Using PBEsol in VASP 6.6.1, candidates from 9 zirconium-doped crystals that contain oxygen are calculated one after the other until one has a change in volume per atom within 0.2 % of -1.1 %.

The table below collects the distance to the site's neighbours of each candidate, known from previous calculations.

\begin{tabular}{lrrr}
\hline
candidate & crystal structure & defect & mean distance to neighbours (Å) \\
\hline
TiO2 & P2\_1/c & Zr-doped, cell of 24 atoms & 2.107 \\
GdTaO4 & P2/c & Zr-doped, cell of 24 atoms & 2.118 \\
YNbO4 & C2/c & Zr-doped, cell of 24 atoms & 2.013 \\
ZnO & wurtzite & Zr-doped, cell of 36 atoms & 1.987 \\
Na3BiO4 & P2/c & Zr-doped, cell of 32 atoms & 2.130 \\
Hf2SiSnO8 & I-4m2 & Zr-doped, cell of 24 atoms & 2.063 \\
La3ScO6 & R3 & Zr-doped, cell of 30 atoms & 2.189 \\
BaTi2PbO6 & I4mm & Zr-doped, cell of 30 atoms & 2.052 \\
TaAlO4 & I4\_1md & Zr-doped, cell of 36 atoms & 2.072 \\
\hline
\end{tabular}

Guiding the choice: in earlier results for zirconium-doped crystals that contain oxygen, those with a larger distance to the site's neighbours mostly had a smaller change in volume per atom.

Zr-doped TaAlO4 is calculated first and gives 1.1 %. With the value too high, Zr-doped Na3BiO4 comes next for its larger distance to the site's neighbours of 2.130 Å, and it gives -0.5 %. Too high. Next is Zr-doped La3ScO6, which has a larger distance to the site's neighbours (2.189 Å), giving -1.5 %. Result of this search: none. From the three runs and the rule that steered them, the wanted crystal should have a distance to the site's neighbours of at least 2.130 Å and at most 2.189 Å. Checking the untried candidates turned up none in that range. Of the results obtained, the closest was Zr-doped La3ScO6's, -1.5 %.